## Finding the pressure that gives CoPtW2 (Pmm2) a target density

Runs with r2SCAN in VASP 6.6.1 are used to find the pressure at which the density of CoPtW2 (Pmm2) equals 18.28 g/cm³ within 0.02 g/cm³. Calculations are available only at the following settings: 0, 2, 4 and 8 GPa.

At 0 GPa, the result is 18.16 g/cm³. So far the result is too low. It is known that pressure raises the density. The search therefore continues with 4 GPa and obtains 18.39 g/cm³. The linear estimate from the last two runs is about 2.1 GPa. We take 2 GPa, the nearest setting available, and obtain 18.28 g/cm³. Here the result meets the tolerance, and the search ends.

The following table summarises each of these runs in the order in which they were made.

```
pressure (GPa)  density (g/cm³)
0                         18.16
4                         18.39
2                         18.28
```